At which share of Nb replaced by Ta does NbP (I4_1md) attain a volume per atom of 15.712 Å³, to within 0.020 Å³? This was determined from PET-MAD-S 1.6 calculations performed with UPET 0.3.1. Calculations are available only at the following settings: 0, 25, 50, 75 and 100 %.

At 0 %, the calculation gives 15.981 Å³. A value above the target at the limiting setting restricted the search to the settings on the opposite side. Accordingly, 25 % was chosen for the second run, and it gave 15.920 Å³. The value approached the target but did not reach it. A run further along, at 50 %, gives 15.857 Å³. Continuing in the same direction, the calculation at 100 % gives 15.676 Å³. Since the target falls between the values obtained at 50 % and 100 %, we chose 75 %, which lies between them. This yields 15.777 Å³. Neither 75 % nor 100 %, although adjacent and bracketing the target of 15.712 Å³, yields a result within the tolerance. The closest is obtained with 100 %, at 15.676 Å³. A linear estimate between the two results gives about 91 % for the point at which the target would be met.